This section identifies which of 11 crystals that contain indium has a minimum direct gap of 0.599 eV, within 0.040 eV. The minimum direct gap is calculated for one candidate at a time with HSE06 in VASP 6.6.1. The geometries used here come from an earlier relaxation with PBE+D3(BJ).

The mean atomic mass of each candidate is already known and is listed below.

```
candidate  structure  mean atomic mass (u)
InSbTeSe2        R3m                   104
InCuTe2        P-4m2                   108
GaInSe2        P-6m2                    86
VInP2I2           Pm                    80
GaInSe2        P-3m1                    86
In2SeS           R3m                    85
In2SeS         P-3m1                    85
LiInPCl          R3m                    47
Ga3InTe4        P3m1                   104
GaInS2         P-6m2                    62
GaInSeS        P-6m2                    74
```

The choice of candidates rests on a trend seen in earlier results for crystals that contain indium, where a higher mean atomic mass mostly comes with a smaller minimum direct gap.

For the first candidate, GaInS2, the calculation gives 1.950 eV. As the result exceeds the target, the next candidate has a higher mean atomic mass. This is InCuTe2, at 108 u, which gives 0.617 eV. This crystal thus meets the target of 0.599 eV within the tolerance and ends the search after two runs.